The target is a mean nearest-neighbour distance of 2.6591 Å for HgPt2Te3 (P-3m1), within 0.0007 Å. To find the biaxial strain in the (0001) plane that gives it, runs with PBEsol in VASP 6.6.1 were made. At present, runs can be set up at -3, -2, -1 and 0 % only.

The search begins at -3 %, which gives 2.6499 Å.

So far the value is too low. Since stretching a crystal usually moves its atoms apart, the next setting lies on the side that corrects this, and -1 % gives 2.6587 Å.

That is close enough to 2.6591 Å, so the search stops after two runs.